At which biaxial strain in the (11-20) plane does the volume per atom of TiNbVN3 (P3m1) reach 9.802 Å³, within 0.020 Å³? Calculations with CHGNet 0.3.0 in the chgnet package should answer this. Calculations can be done at -1.6, -0.8, 0, +0.8 and +1.6 % and at no other setting.

The first run, at 0 %, gives 9.884 Å³. So far the result is too high. We know that stretching a crystal usually gives it more volume. That points to -0.8 %, which gives 9.807 Å³. This meets the target, and we stop.